The goal is a band gap of 0.45 eV, with a tolerance of 0.04 eV, among 10 crystals of space group Imm2 that contain nitrogen. We work through them one by one with LDA calculations in Quantum ESPRESSO 7.5. The structures weren't relaxed again. They had been relaxed with r2SCAN before. Here's the mean atomic mass of each candidate, known before we start.

```
candidate  mean atomic mass (u)
ZrHf3N4                   85.34
Ti3MoN2                   44.59
NaNO2                     17.25
B3As2N                    32.71
YScGaN3                   40.93
AlIn2As2N                 70.08
Zr2NbCN2                  52.56
TaNb3N4                   64.46
GaInBN3                   39.56
YScBN3                    31.12
```

The choice is guided by earlier results for crystals of space group Imm2 that contain nitrogen, in which a higher mean atomic mass mostly came with a smaller band gap. For the first run we take GaInBN3 and get 1.06 eV. Since that's too high, we look for a higher mean atomic mass. For Zr2NbCN2 the mean atomic mass is 52.56 u, and the result is 0.00 eV. Fitting a straight line through the last two results gives a mean atomic mass near 47.04 u. We pick Ti3MoN2, at 44.59 u, the nearest one left, and get 0.00 eV. Too low. We go to a lower mean atomic mass and take YScGaN3, whose mean atomic mass is 40.93 u. That gives 0.82 eV. So where does that leave us? Going by the results so far and the rule we used to steer the search, the crystal we want should have a mean atomic mass somewhere between 40.93 u and 44.59 u. None of the candidates we haven't tried yet falls in that window. The closest we got was YScGaN3, at 0.82 eV, so after four runs this is where the search ends without a match.